Among 9 films that contain aluminium, the aim is to find one whose band gap is 1.21 eV, within 0.09 eV. Each candidate is calculated in turn with PBEsol using Quantum ESPRESSO 7.5.

The table below lists the mean nearest-neighbour distance of every candidate, taken from earlier calculations.

| candidate | crystal structure | film | mean nearest-neighbour distance (Å) |
|---|---|---|---|
| ScAlInN3(010) | Imm2 | 6.7 Å | 2.1335 |
| AlGa2N3(010) | Imm2 | 9.5 Å | 1.8824 |
| Al2GaP3(010) | – | 12 Å, P at the surface | 2.3439 |
| Al2Pt(311) | antifluorite | 10.7 Å | 2.4882 |
| AlBN2(100) | Pmn2_1 | 4.2 Å | 1.5818 |
| ZnAl4Cu(100) | I422 | 9.1 Å | 2.4942 |
| AlP(110) | zinc blende | 3.9 Å | 2.2907 |
| Al3CuRu(110) | I4mm | 4.4 Å | 2.5576 |
| MnAlGe(100) | P4/nmm | 9.6 Å | 2.4726 |

Among films that contain aluminium, a larger mean nearest-neighbour distance has mostly gone with a smaller band gap in earlier results, and the search uses this as a guide. The first candidate is Al2Pt(311), with a band gap of 0.00 eV. The result is below the target. The next candidate, AlP(110), has a smaller mean nearest-neighbour distance of 2.2907 Å and gives 2.19 eV. On a straight line through the two latest results, the target corresponds to a mean nearest-neighbour distance near 2.3791 Å. Next is Al2GaP3(010), the closest of those left at 2.3439 Å. It gives 1.16 eV. That matches the target of 1.21 eV, and the search stops with this crystal.